Which of 12 films with (11-20) faces has an ionisation energy of 5.124 eV, give or take 0.050 eV? To answer this, we calculate the ionisation energy of one candidate after another, using HSE06 in VASP. Before these calculations, all structures were relaxed with a different method, PBE.

For every candidate the band gap is known from earlier calculations, and the table below summarises these values.

| candidate | crystal structure | film | band gap (eV) |
|---|---|---|---|
| SrSb2O6(11-20) | P-31m | 5.4 Å | 3.86 |
| Al2SbAs(11-20) | R3m | 8.5 Å | 1.54 |
| GaInAsP(11-20) | R3m | 4.1 Å | 2.50 |
| MgPbSeS(11-20) | R3m | 4.0 Å | 3.30 |
| GeSn2Te2Se(11-20) | P3m1 | 8.7 Å | 1.11 |
| MgZrN2(11-20) | R-3m | 4.8 Å | 0.78 |
| NaBiS2(11-20) | R-3m | 8.1 Å | 2.59 |
| HgCdSe2(11-20) | P3m1 | 4.4 Å | 2.53 |
| CsRbICl(11-20) | R3m | 5.1 Å | 4.66 |
| GaInSb2(11-20) | R3m | 9.1 Å | 1.20 |
| AlGaSbAs(11-20) | P3m1 | 6.3 Å | 1.18 |
| AlInP2(11-20) | R3m | 4.0 Å | 2.81 |

Earlier results for films with (11-20) faces show that those with a larger band gap mostly have a higher ionisation energy, and we use this to guide the choice of candidates.

The calculation for MgPbSeS(11-20), our first candidate, yields 5.907 eV. The result lies above the target. Following the rule of thumb, we pick a crystal whose band gap is smaller, namely GaInAsP(11-20) (2.50 eV), and obtain 5.797 eV. Too high. A crystal with a smaller band gap should bring us closer, so we try GaInSb2(11-20) with 1.20 eV, which gives 4.939 eV. A straight line through the last two results puts the target at a band gap of about 1.48 eV. Of the candidates left, Al2SbAs(11-20) is closest, at 1.54 eV. It gives 5.481 eV. The results collected so far, read together with the rule behind the search, place the band gap of the wanted crystal between 1.20 eV and 1.54 eV. Since no candidate that remains untried has a band gap in that interval, the search stops here. The nearest value came from GaInSb2(11-20), which gave 4.939 eV.